A volume per atom of 21.39 Å³, within 0.05 Å³, is targeted for ZnAlGaS4 (I-4) by varying the biaxial strain in the (001) plane. All runs were made in MACE with MACE-MPA-0. Calculations can be carried out at -2.4, -1.2, 0, +1.2 and +2.4 % only.

Starting at -2.4 %, the result is 21.11 Å³. The value so far is too low. Since stretching a crystal usually gives it more volume, the next run uses 0 %, which gives 21.63 Å³.

The linear estimate based on the last two points is about -1.1 %. Since -1.2 % is the nearest setting that can be used, it was run next and yields 21.37 Å³. That lies within the tolerance, and no further runs were needed.